At which pressure does the mean nearest-neighbour distance of Hg3SeS2 (P3m1) come to 2.535 Å, within 0.004 Å? Calculations with PBE, run in VASP, are used to find out. The settings open to calculation are limited to 0, 2, 4 and 6 GPa.

At 0 GPa, the first calculation gives 2.614 Å. At this stage the result is too high. It is known that pressure usually brings the atoms closer together, so the search moved to 2 GPa, which gave 2.582 Å. On a linear estimate from the two latest runs, the target lies near 4.9 GPa. The nearest setting is 4 GPa, giving 2.555 Å. A linear estimate from the last two runs puts the target at roughly 5.5 GPa. The closest setting available is 6 GPa, and it gives 2.532 Å. That is close enough to the target of 2.535 Å, and the search stops after four runs.